### Finding the strain along [100] under uniaxial stress that gives Zr2Hf3CrN6 (P2/m) a desired density

The question here is at which strain along [100] under uniaxial stress the density of Zr2Hf3CrN6 (P2/m) reaches 10.701 g/cm³, within 0.007 g/cm³. Calculations with PBEsol in VASP 6.6.1 are used to answer it. Calculations are available only at the following settings: -1, 0, +1 and +2 %.

At -1 %, the first run gives 10.761 g/cm³. With the result too high, we can rely on a simple physical fact: stretching a crystal usually lowers its density. The setting that this suggests next is +1 %, and it gives 10.666 g/cm³. Following a straight line through the previous two results leads to about +0.3 %, so the next run is at 0 %. It gives 10.705 g/cm³. That is close enough to the target of 10.701 g/cm³, and the search stops.